This section searches 10 films with (10-10) faces for one with a surface energy of 0.14 J/m² to within 0.03 J/m², calculating the surface energy of each candidate in turn with PBEsol in Quantum ESPRESSO 7.5. The mean nearest-neighbour distance of each candidate, known from earlier calculations, is listed below.

```
candidate         crystal structure    film  mean nearest-neighbour distance (Å)
Pb(10-10)                       hcp   9.0 Å                                 3.36
MgGaAu2(10-10)             P6_3/mmc   7.6 Å                                 2.64
Li3N(10-10)                  P6/mmm  12.5 Å                                 2.00
CoCuSn2(10-10)                P-3m1  10.3 Å                                 2.52
BaCa2F6(10-10)                P-3m1   7.0 Å                                 2.25
GaSb(10-10)                wurtzite   3.7 Å                                 2.62
CdS(10-10)                NiAs type   9.9 Å                                 2.67
ZnO(10-10)                 wurtzite   8.4 Å                                 1.90
HgTe(10-10)                wurtzite  12.0 Å                                 2.78
GaInCu2O4(10-10)              P-3m1  10.9 Å                                 1.89
```

Among films with (10-10) faces, a larger mean nearest-neighbour distance mostly goes with a lower surface energy, according to earlier results. The choice of the next candidate follows this trend.

BaCa2F6(10-10) is taken first. Result: 0.53 J/m². The value is above the target. The next candidate, HgTe(10-10), has a larger mean nearest-neighbour distance (2.78 Å) and gives 0.15 J/m². This meets the target within the tolerance, and the search among the crystals ends here.